# Lattice parameter b of BaZrAl2O6 (P2_1/c) as a function of pressure

Target: a lattice parameter b of 5.154 Å ± 0.007 Å for BaZrAl2O6 (P2_1/c). Parameter varied: pressure. Method: rigid-ion Morse, LAMMPS. Only the settings 0, 2.5, 5 and 10 GPa are available for the calculations.

The first run is made at 0 GPa and gives 5.224 Å. At this stage the result is too high, and pressure usually shortens the lattice parameters. Setting 2.5 GPa is therefore run next. It gives 5.189 Å.

Estimate (straight line through the last two runs): about 5.0 GPa. Next run at 5 GPa, nearest available. Result: 5.155 Å. This meets the target of 5.154 Å within the tolerance, and the search stops here.